## Finding a crystal with a given longitudinal speed of sound among crystals that contain nickel

Target longitudinal speed of sound 4.1 km/s, tolerance 0.1 km/s, among 9 crystals that contain nickel. Calculations one candidate at a time, WC in SIESTA 5.4.2. Candidates and their mean nearest-neighbour distance from prior calculations:

\begin{tabular}{lr}
\hline
candidate & mean nearest-neighbour distance (Å) \\
\hline
Ni3Pd (Cu3Au type) & 2.539 \\
Ni3Ru (Cu3Au type) & 2.511 \\
NiO (R-3m) & 2.067 \\
CoNiAu2Sn4 (C2/m) & 2.604 \\
Al2NiAg (R-3m) & 2.557 \\
NiO (P4\_2/mmc) & 1.863 \\
NiAu3 (Cu3Au type) & 2.801 \\
NiO (rock salt) & 2.070 \\
MgNi2Te3 (P6\_322) & 2.715 \\
\hline
\end{tabular}

Guide for the search: in crystals that contain nickel, earlier results pair a larger mean nearest-neighbour distance mostly with a lower longitudinal speed of sound.

For Al2NiAg, calculated first, the result is 5.5 km/s. The result is too high. The next candidate is NiAu3, with a larger mean nearest-neighbour distance of 2.801 Å. It gives 3.7 km/s. Linear estimate from the last two results: mean nearest-neighbour distance about 2.747 Å. Closest remaining candidate MgNi2Te3 (2.715 Å) gives 4.1 km/s. This crystal is the one sought. Search complete.